At which biaxial strain in the (001) plane does GeO2 (P4_2/mnm) have a density of 6.129 g/cm³, within 0.010 g/cm³? To find out, we run rigid-ion Morse calculations in LAMMPS 22 Jul 2025 at several settings. Calculations are available only at -1.6, -0.8, 0, +0.8 and +1.6 %, so the answer has to be chosen from among these settings.

Starting at 0 %, the result is 6.159 g/cm³. We know that stretching a crystal usually lowers its density. With the value so far too high, this tells us to continue with +0.8 %, and that run yields 6.091 g/cm³. The search therefore stops without success. The results for 0 % and +0.8 %, two neighbouring settings, enclose 6.129 g/cm³, but neither is within the tolerance. We report 0 % as the closest, with 6.159 g/cm³, and note that a straight line between the two results reaches the target at about +0.35 %.